Finding a crystal with a set elastic constant C44 among crystals that contain tantalum

We are looking among 9 crystals that contain tantalum for one with an elastic constant C44 of 186.94 GPa, to within 7.00 GPa. Each candidate is calculated separately with PET-MAD-S 1.6 in UPET. Before starting, it helps to have the volume per atom of each candidate at hand. These values come from earlier calculations:

```
candidate	structure	volume per atom (Å³)
TaAl	P4/mmm	16.463
Ta4AlTe4Se4	F-43m	25.695
TaW2N3	R32	10.351
TiTaCu2	Heusler	14.556
TaV2N3	P-6m2	9.353
Ba2LaTaO6	Fm-3m	16.356
ZrTa2SiC4	P3m1	13.709
Ti6Ta	I4/mmm	17.380
ZrTa4C5	R-3m	11.471
```

To pick candidates we lean on earlier results for crystals that contain tantalum: those with a larger volume per atom mostly have a lower elastic constant C44.

1. We start with TaV2N3, which gives 234.27 GPa.
2. The result is above the target. We move to a larger volume per atom and pick ZrTa4C5 (11.471 Å³), which gives 203.31 GPa.
3. Fitting a straight line to the last two results gives an estimated volume per atom of 12.591 Å³. ZrTa2SiC4, at 13.709 Å³, is the best match left. It yields 82.50 GPa.

This search ended without a match. Going by the results so far and the rule that guided the search, the crystal we want should have a volume per atom between 11.471 Å³ and 13.709 Å³, but none of the candidates we have not yet tried falls in that range. The closest we came was ZrTa4C5, at 203.31 GPa.